For SiGeO4 (Cmmm), the biaxial strain in the (001) plane is sought at which the mean nearest-neighbour distance equals 1.810 Å within 0.002 Å. The search uses rigid-ion Morse as implemented in LAMMPS 22 Jul 2025. The available runs are restricted to -2.25, -1.5, -0.75 and 0 %.

The search begins at 0 %, where the value is 1.835 Å.

It is known that stretching a crystal usually moves its atoms apart. With the present value too high, the search therefore moves to −0.75 %, which returns 1.826 Å.

A straight line through the last two runs reaches the target at about −2.08 %. The nearest available setting is −2.25 %, which gives 1.791 Å.

Fitting a straight line to the last two results puts the target at roughly −1.44 %. The closest setting that can be used is −1.5 %, and it gives 1.811 Å.

The target is reached to within tolerance, and the search ends.

For reference, the runs are summarised below in the sequence in which they were made.

```
strain (%)  mean nearest-neighbour distance (Å)
0                                         1.835
−0.75                                     1.826
−2.25                                     1.791
−1.5                                      1.811
```